This search goes through 10 films with (100) faces to find one with an electron affinity of 3.147 eV, within 0.100 eV. The electron affinity is calculated for one candidate at a time, using PBEsol in VASP 6.6.1.

From previous calculations, we already know the band gap of every candidate. They are listed below.

| candidate | crystal structure | film | band gap (eV) |
|---|---|---|---|
| AlGaS3(100) | C2/m | 7.6 Å | 0.74 |
| SiGeSn(100) | Ima2 | 4.1 Å, H-capped | 1.77 |
| Ga4InAs5(100) | I-4 | 13.7 Å | 0.72 |
| Si3GeC2(100) | Imm2 | 9.4 Å | 0.51 |
| Sr2TiO4(100) | I4/mmm | 9.7 Å | 1.83 |
| SrLaGaO4(100) | I4mm | 9.6 Å | 2.60 |
| Be2Cd3TeS4(100) | I-4m2 | 7.7 Å | 0.66 |
| NbBiTe4(100) | Pmn2_1 | 5.7 Å | 0.37 |
| CaGaN(100) | P4/nmm | 3.5 Å | 0.70 |
| Al3GaO6(100) | – | 12 Å, Ga at the surface | 3.71 |

Earlier results for films with (100) faces show that those with a larger band gap mostly have a smaller electron affinity. We use that to pick the next candidate. Our first calculation is for Sr2TiO4(100). The result is 2.223 eV. The result is below the target, so we move to a smaller band gap and try AlGaS3(100), at 0.74 eV. It gives 5.462 eV. From the last two results, a straight line suggests a band gap of about 1.52 eV. Among the remaining crystals, SiGeSn(100) with 1.77 eV is closest. It gives 3.135 eV. So this crystal matches within the tolerance, and the search stops here.